### A target longitudinal speed of sound among crystals that contain oxygen

There are 12 candidates, all crystals that contain oxygen. The goal is a longitudinal speed of sound of 7.629 km/s, with a tolerance of 0.200 km/s. Calculations use MACE-MPA-0 in MACE, one crystal at a time. For every candidate, the mean atomic mass is already known:

| candidate | mean atomic mass (u) |
|---|---|
| TiNbO4 (Pc) | 34.13 |
| Ba2ZrHfO6 (P4/mmm) | 64.04 |
| HfTa2NiO8 (P2) | 60.59 |
| NbAg3O4 (C2/c) | 60.06 |
| ScIn2Cu3O6 (P-3m1) | 46.77 |
| MgTi4CoO8 (F-43m) | 28.76 |
| Sr2ScNbO6 (P4/mmm) | 40.91 |
| SiGeSnPbO8 (Pmmm) | 46.22 |
| CaPbO2 (Pmma) | 69.82 |
| Sr2HfTiO6 (C2/m) | 49.76 |
| MgInPO5 (P2_1/c) | 31.26 |
| CaHfMoO6 (P312) | 45.61 |

Among crystals that contain oxygen, a higher mean atomic mass mostly goes with a lower longitudinal speed of sound. Earlier results show this. The choice of candidate follows it.

The opening candidate, MgInPO5, yields 4.769 km/s.

The result is too low. Next is MgTi4CoO8, with a lower mean atomic mass (28.76 u). It gives 7.548 km/s.

This crystal meets the target of 7.629 km/s. The search stops.